We seek, among 14 point defects in crystals that contain antimony, one with a change in volume per atom of −0.59 % (tolerance 0.10 %). Candidates are calculated one by one with PET-OMAD-S in UPET. Earlier calculations give the distance to the site's neighbours of each candidate, listed below.

| candidate | crystal structure | defect | mean distance to neighbours (Å) |
|---|---|---|---|
| In4SbAs3 | P-43m | Se-doped, cell of 32 atoms | 2.738 |
| Ga7SbAs3P3 | Imm2 | S-doped, cell of 28 atoms | 2.455 |
| Ag3Sb | Pmm2 | Cd-doped, cell of 32 atoms | 3.028 |
| AuSb2 | Pa-3 | 6.25% Bi | 2.877 |
| Ga5Sb3As2 | R3m | Sn-doped, cell of 30 atoms | 2.583 |
| HfFe2MoSb2 | R3m | Zr-doped, cell of 24 atoms | 2.826 |
| Al5Sb2As3 | C2 | Se-doped, cell of 30 atoms | 2.578 |
| Al3In4Sb7 | Cm | Sn-doped, cell of 42 atoms | 2.753 |
| MgAuSb | I-4m2 | 12.5% Sn, −2% biaxial strain in the (001) plane | 2.740 |
| BiSb3Te5Se | P1 | I-doped, cell of 30 atoms | 3.270 |
| GaIn2SbAs2 | P3m1 | Ge-doped, cell of 24 atoms | 2.530 |
| Ga6SbAs5 | R3 | 10% Si | 2.384 |
| Sb | C2/m | 12.5% Sn, −1% biaxial strain in the (10-10) plane | 2.964 |
| Al2GaSb3 | Imm2 | Si-doped, cell of 30 atoms | 2.437 |

Earlier results for point defects in crystals that contain antimony show that those with a larger distance to the site's neighbours mostly have a larger change in volume per atom. This guides the choice.

1. We begin with Si-doped Al2GaSb3, which gives −1.59 %.
2. Since the value falls short of the target, we choose a larger distance to the site's neighbours: MgAuSb with 12.5% Sn (2.740 Å), which gives −0.51 %.

The result agrees with the target of −0.59 % within the tolerance, so this is the crystal sought.